# Finding the share of Cl replaced by Br that gives CsCl (CsCl type) a target Debye temperature

This workflow looks for the share of Cl replaced by Br that brings the Debye temperature of CsCl (CsCl type) to 140 K, with a tolerance of 1 K. The calculations use PET-OMAD-S in UPET. Calculations are possible at 0, 33.3, 66.7 and 100 %. Settings in between these values are not covered.

A first run is made at 100 %. It gives 137 K.
With the first run at the edge of the available settings already too low, the search can only continue in one direction. It proceeds to 66.7 %, where the result is 142 K.
Since 66.7 % and 100 % are neighbours among the available settings and their results bracket 140 K without either being within the tolerance, no setting satisfies the search. The best available is 66.7 %, at 142 K. Linear interpolation gives about 80 % for the target.